### The longitudinal speed of sound of W (bcc) as a function of pressure: locating a target value

Using PBEsol in Quantum ESPRESSO, we search for the pressure at which the longitudinal speed of sound of W (bcc) equals 5.27 km/s, give or take 0.01 km/s. Calculations are available only at 0, 2, 4 and 8 GPa, so the answer has to be one of these settings.

We begin at 2 GPa and obtain 5.31 km/s.

The value is above the target. With only one point we cannot tell the direction, so we try 4 GPa as well, which gives 5.35 km/s.

From a straight line through the two latest points, the target should lie at roughly 0.0 GPa. A run at 0 GPa, the nearest setting to this, yields 5.27 km/s.

With 5.27 km/s at 0 GPa, the target of 5.27 km/s is met, after three runs.

All of the calculations mentioned so far appear below, listed in the order in which they were run.

```json
[
  {"pressure (GPa)": 2, "longitudinal speed of sound (km/s)": 5.31},
  {"pressure (GPa)": 4, "longitudinal speed of sound (km/s)": 5.35},
  {"pressure (GPa)": 0, "longitudinal speed of sound (km/s)": 5.27}
]
```